Runs with PBEsol in Quantum ESPRESSO 7.5 were made to find the pressure at which PbF2 (fluorite) had a lattice parameter a of 5.6305 Å, within 0.0200 Å. The set of settings at which runs could be made was restricted to 0, 5, 10, 15 and 20 GPa.

The first run, at 0 GPa, gave 5.8919 Å. The current value was too high, and pressure usually shortens the lattice parameters. Accordingly, 10 GPa was chosen as the next setting. Its run gave 5.6944 Å. Following a straight line through the last two points, the target was expected at about 13.2 GPa. The next run, at 15 GPa, gave 5.6230 Å. The result lay close enough to the target of 5.6305 Å, so the search stopped here.